Using PBE in Quantum ESPRESSO, I look for the biaxial strain in the (0001) plane at which AlAs (wurtzite) reaches a mean nearest-neighbour distance of 2.4967 Å, within 0.0007 Å. I can run calculations only at the following settings: 0, +1, +2 and +3 %.

The first run, at 0 %, gives 2.4802 Å. Result so far: too low. It is known that stretching a crystal usually moves its atoms apart, which points to +2 %. That run gives 2.4952 Å. That moved toward the target without reaching it. The next run is further on, at +3 %, and gives 2.4970 Å. This result lies within the tolerance of the target, and I stop after three runs. Exactly 2.4967 Å would lie at roughly +2.83 %, interpolating between runs.

For reference, I give the full list of runs in the order in which they were carried out.

```
strain (%)  mean nearest-neighbour distance (Å)
0                                        2.4802
2                                        2.4952
3                                        2.4970
```